### Density of states near the Fermi level across crystals with the rock-salt structure: locating a wanted value

We look for a crystal among 10 crystals with the rock-salt structure with a density of states near the Fermi level of 0.25 states/eV per atom, to within 0.02 states/eV per atom. Each candidate is calculated separately, using AM05 in Elk. Before these calculations, the structures had been relaxed with r2SCAN. To guide the choice, here is the mean atomic mass of every candidate, known before the search.

```
candidate	mean atomic mass (u)
TaC	96.5
LaTe	133.3
PdTe	117.0
HfB	94.7
HfC	95.3
ZrN	52.6
PdH	53.7
HfN	96.2
CdO	64.2
CdSe	95.7
```

To choose the next candidate, the workflow relies on earlier results for crystals with the rock-salt structure: in these, a higher mean atomic mass mostly comes with a higher density of states near the Fermi level.

For the first candidate, HfB, the calculation gives 0.55 states/eV per atom. The target lies below this result, so the search continues with PdH, which has a lower mean atomic mass of 53.7 u. It yields 0.24 states/eV per atom. That settles it after two runs: this crystal is the one we were looking for.